Calculations with PW91 in SIESTA are used to track down the pressure at which the band gap of LaYAl2O6 (P4/mmm) comes to 3.21 eV, allowing a margin of 0.01 eV. All values refer to crystal structures that were relaxed beforehand with PBEsol. Because runs can only be performed at 0, 5, 10 and 20 GPa, the question comes down to choosing among these settings.

The first run, at 20 GPa, gives 3.29 eV. The search began at the edge of the range, where the result turned out too high. That narrowed the options to settings on one side only, and the following run, with 5 GPa, gives 3.21 eV. With that, the target of 3.21 eV is met within the tolerance, and two runs turned out to be enough.